We look for an elastic constant C12 of 133 GPa, within 5 GPa, among 15 crystals that contain lanthanum. Each candidate is calculated separately. The method is MACE-MPA-0, the program MACE.

For each candidate, earlier calculations provide the formation energy. The following table collects them.

| candidate | formation energy (eV/atom) |
|---|---|
| La2ReO5 (P4/n) | -2.99 |
| LaCrSi (P4/nmm) | -0.35 |
| LaScB4C4 (P4/m) | -0.39 |
| CaLaAlO4 (I4mm) | -3.35 |
| LaGa2BiO6 (P-3m1) | -2.19 |
| La2CuP2Se (P-6m2) | -1.01 |
| La4ZrHf2O12 (R-3) | -3.65 |
| La3Sn (Cu3Au type) | -0.50 |
| Ba2LaTi3O8 (P4/mmm) | -3.16 |
| La2TiCuO6 (Fm-3m) | -2.82 |
| KLaSn2O6 (Fm-3m) | -2.17 |
| La2CdS4 (spinel) | -1.66 |
| LaY3P4 (I4/mmm) | -1.60 |
| LaSc2AlO6 (R3) | -3.42 |
| KLaTiRuO6 (P4/mmm) | -2.52 |

We choose the next candidate with a rule from earlier results. For crystals that contain lanthanum, the elastic constant C12 is mostly lower when the formation energy is higher.

We begin with LaCrSi and obtain 28 GPa.

This lies below the target. So we move to a lower formation energy. KLaSn2O6 has -2.17 eV/atom and gives 76 GPa.

The result is too low. A crystal with a lower formation energy should help. We choose Ba2LaTi3O8, at -3.16 eV/atom, and get 126 GPa.

A linear estimate through the two most recent results gives a formation energy of about -3.30 eV/atom. Of the candidates still available, CaLaAlO4 lies nearest at -3.35 eV/atom, and its result is 88 GPa.

Against the rule of thumb, CaLaAlO4 takes us away from the target. The formation energy is not the only factor. The search continues. Since the value falls short, a candidate with a lower formation energy comes next. That is La4ZrHf2O12 (-3.65 eV/atom), which gives 132 GPa.

It is within the tolerance, so the search ends with this crystal.